The task is to pick, from 13 sheets that contain iodine, a crystal with a band gap of 1.688 eV within 0.100 eV. We calculate the band gap with r2SCAN+D3(BJ) in VASP, one candidate at a time.

We begin from the mean nearest-neighbour distance of each candidate, known from earlier calculations and shown in the table below.

```
candidate            form  mean nearest-neighbour distance (Å)
Tl2Pt4Bi3I3      2 layers                                 2.75
CdI2         single layer                                 3.00
BiTeI        single layer                                 3.12
Lu2CIBrN     single layer                                 2.15
SbI3             2 layers                                 3.01
Cd2I3Cl          2 layers                                 2.87
LaIO         single layer                                 2.76
NbI2O            2 layers                                 2.33
BiSbS2I2         2 layers                                 2.74
MoPI             3 layers                                 2.56
BiIO         single layer                                 2.69
BiSbI6       single layer                                 3.04
HgI2             3 layers                                 2.83
```

Earlier results help here. Among sheets that contain iodine, those whose mean nearest-neighbour distance is larger mostly have a band gap that is larger, and this guides the choice.

Starting with BiSbI6, we obtain 2.583 eV.

This is too high, so we turn to a crystal with a smaller mean nearest-neighbour distance: HgI2, with 2.83 Å. It gives 1.727 eV.

This is the crystal we wanted, and the search ended after two runs.